This search looks for the biaxial strain in the (001) plane that brings the strain normal to the plane of VMnPN (Cc) to −1.2 %. A deviation of up to 0.2 % is accepted. All runs use LDA in SIESTA. Calculations could be carried out at -1.6, -0.8, +0.8 and +1.6 % and at no other settings.

Run one is at +0.8 %, with a result of −0.7 %. The value obtained so far is too high. Since a crystal that is stretched in a plane usually gets thinner across it, the search moves to +1.6 %. This run gives −1.5 %. The target of −1.2 % is not reached within the tolerance by any available setting. It lies between the results of the neighbouring settings +0.8 % and +1.6 %. The nearer result is −1.5 %, obtained with +1.6 %. A linear estimate places the target at about +1.30 %.